This search looks for the share of Te replaced by S at which the lattice parameter c of WMoTe3Se (P3m1) equals 13.282 Å, to within 0.070 Å. All runs are done with rev-vdW-DF2 in VASP 6.6.1. A run can be set up at 0, 33.3, 66.7 and 100 %, but not at any other setting.

At 100 %, the first value is 12.531 Å. An end setting was tried first, and the value it gave lies below the target. The remaining candidates are therefore all on one side. 33.3 % is next and yields 13.316 Å. This is within the tolerance. The search is complete.